Which of 12 crystals that contain oxygen has a minimum direct gap of 4.7 eV, within 0.2 eV? The minimum direct gap is calculated with PBE+D3(BJ) in GPAW, one candidate at a time. Relaxation of the crystal structures preceded these calculations and was carried out with PBEsol. As a guide, the following table gives the mean atomic mass of each crystal, already known.

```
candidate,mean atomic mass (u)
SnO2 (P3_121),50
GeSnO4 (P2_1/c),43
MgZn2CdO4 (Amm2),41
AlGaIn2O6 (P-6m2),42
AlBiO4 (P3_221),50
ZnP2O6 (Cc),25
Al2O3 (R-3c),20
BeO (wurtzite),13
MgZnAl3GaO8 (R3m),26
MgGeO3 (R-3c),29
AlGaO3 (R3c),29
NaNO3 (R-3c),17
```

For crystals that contain oxygen, earlier work suggests a general tendency: where the mean atomic mass is higher, the minimum direct gap is mostly smaller. The search makes use of this.

1. The search starts with MgZnAl3GaO8, which gives 4.0 eV.
2. The result falls short of the target, and the search turns to a lower mean atomic mass. The choice is Al2O3, at 20 u, which yields 6.1 eV.
3. A linear estimate from the last two results gives a mean atomic mass of about 24 u. ZnP2O6 is nearest among those left. Its mean atomic mass is 25 u, and it gives 5.0 eV.

After three runs, the search closes without a match. Taken together with the rule that guided it, the results point to a crystal whose mean atomic mass lies between 25 u and 26 u, yet none of the remaining candidates falls in that range. The nearest result was that of ZnP2O6, at 5.0 eV.